**Dependence of the minimum direct gap of Mo2SeS3 (P-3m1) on biaxial strain in the (0001) plane**

The aim was to find the biaxial strain in the (0001) plane at which the minimum direct gap of Mo2SeS3 (P-3m1) reached 1.35 eV, within 0.02 eV. This was determined by calculations with LDA in Elk 10.4.9. Before these calculations, the structures were relaxed with PBE+D3(BJ). No settings other than 0, +1, +2 and +3 % could be used for the runs.

Starting at 0 %, the calculation gave a value of 1.58 eV. Because the opening run sat at an extreme of the range and its result exceeded the target, the search continued from the one side left open. Setting +1 % was tried next and yielded 1.47 eV. Drawing a straight line through the two most recent results gave an estimate of about +2.1 %. At +2 %, the nearest setting available, the value was 1.36 eV. This met the target of 1.35 eV within the tolerance, and no further runs were made.

All runs from the preceding account are collected in the table below, in chronological order.

```
strain (%)  minimum direct gap (eV)
0                              1.58
1                              1.47
2                              1.36
```